Target: a density of 5.34 g/cm³ for SiSnC2 (P-4m2), within 0.02 g/cm³. The setting to vary is the biaxial strain in the (110) plane. All runs use PBEsol in VASP 6.6.1. Settings are fixed in advance. They are -3, -1.5, 0, +1.5 and +3 %, and runs are possible at these only.

The opening run uses 0 %. It yields 5.50 g/cm³. The value so far is too high. It is known that stretching a crystal usually lowers its density. The next setting is therefore +3 %. It gives 5.33 g/cm³.

The result meets the target of 5.34 g/cm³ within the tolerance. The search stops after two runs. Interpolated between the runs, the value would be exactly 5.34 g/cm³ at about +2.82 %.